Among 10 crystals that contain lanthanum, we seek one whose effective electron mass is 0.58 mₑ, within 0.05 mₑ. Calculations with PBEsol in Quantum ESPRESSO check the candidates one at a time.

Earlier calculations give the band gap of each candidate. The table lists them.

| candidate | structure | band gap (eV) |
|---|---|---|
| LaSeO | Cmce | 0.418 |
| La2Zr2O7 | Fd-3m | 3.870 |
| LaTaGe2O8 | I-4m2 | 3.037 |
| LaScSi2O7 | C2 | 4.722 |
| Ba2LaTaO6 | R-3 | 3.699 |
| LaYBr3Cl3 | P-6 | 3.421 |
| La2ScAlO6 | Cm | 3.117 |
| LaYSe3 | P3m1 | 1.503 |
| LaSO | Cmce | 1.353 |
| La2ScGaO6 | P4/mmm | 2.839 |

The choice follows a trend seen in earlier results for crystals that contain lanthanum. In these crystals, the effective electron mass mostly rises with the band gap. A larger band gap usually means a larger effective electron mass. We start with LaSeO. The result is 0.45 mₑ. That falls short. Next is LaSO, whose band gap is larger at 1.353 eV. The calculation yields 0.62 mₑ. This is the crystal the search was looking for.